This section looks for the biaxial strain in the (001) plane at which the volume per atom of SrTi2PbO6 (P4/mmm) is 11.94 Å³, within 0.02 Å³. All runs use r2SCAN in VASP. Calculations can be carried out only at the following settings: -1, -0.5, 0, +0.5 and +1 %.

The search starts at 0 %, which gives 12.11 Å³. At this stage the value is too high. Given that stretching a crystal usually gives it more volume, -0.5 % is the setting to try next, and it gives 12.03 Å³. The last two runs, joined by a straight line, put the target near -1.06 %. -1 % is the closest available setting and gives 11.95 Å³. Here the result falls within the tolerance, which concludes the search.